The band gap of Ga2AsP (P-4m2) should come to 1.516 eV, within 0.006 eV. Runs with r2SCAN+rVV10 in VASP search for the biaxial strain in the (001) plane that gives it. The only available settings are -0.5, 0, +0.5 and +1 %.

First run at 0 %: 1.563 eV.

The result is too high. To find the direction, a second run is made at +0.5 %, which gives 1.515 eV. That meets the target: at +0.5 %, the result is 1.515 eV, after two runs.